We search 11 crystals that contain selenium for a density of states near the Fermi level of 0.185 states/eV per atom within 0.020 states/eV per atom, computing one candidate at a time with MS2 in GPAW. All calculations use geometries relaxed beforehand with r2SCAN.

The mean atomic mass is known for all candidates and appears in the following table.

\begin{tabular}{lrr}
\hline
candidate & structure & mean atomic mass (u) \\
\hline
TlSe & NiAs type & 141.68 \\
TlSe & P6\_3/mmc & 141.68 \\
TlSe & rock salt & 141.68 \\
Cu2GeSe3 & Imm2 & 72.77 \\
As2SeO2 & I4/mmm & 52.16 \\
PtPb3TeSe3 & P4/mmm & 147.65 \\
GaHgSe2 & R-3m & 107.06 \\
InSe & NiAs type & 96.90 \\
Cd2TeSe & P4/mmm & 107.85 \\
GaInSe2 & R-3m & 85.62 \\
ZnAu2GeSe2S2 & Fmm2 & 94.25 \\
\hline
\end{tabular}

Past results for crystals that contain selenium guide the search. In these crystals a higher mean atomic mass mostly means a higher density of states near the Fermi level.

TlSe (NiAs type) comes first, with a density of states near the Fermi level of 0.337 states/eV per atom. To bring the value down, you take Cd2TeSe, with a lower mean atomic mass (107.85 u), and obtain 0.310 states/eV per atom. Too high, so you choose GaInSe2, whose mean atomic mass is lower at 85.62 u. The calculation gives 0.203 states/eV per atom. GaInSe2 meets the target with 0.203 states/eV per atom, after three runs.